Using VASP with r2SCAN, we search for the share of V replaced by Ti at which the volume per atom of VWN2 (Imm2) equals 9.71 Å³ to within 0.02 Å³. The settings open to us are limited to 0, 33.3, 66.7 and 100 %, so only these can be considered.

A first run at 0 % gives a value of 9.42 Å³.

Since the first run sat at an extreme setting and gave too low a value, only one direction is left to search. The next run used 33.3 %. It gave 9.56 Å³.

If we draw a straight line through the last two results, it meets the target near 69 %. We therefore run at 66.7 %, the closest available setting, and obtain 9.70 Å³.

Since this falls within the tolerance, the search ends after three runs.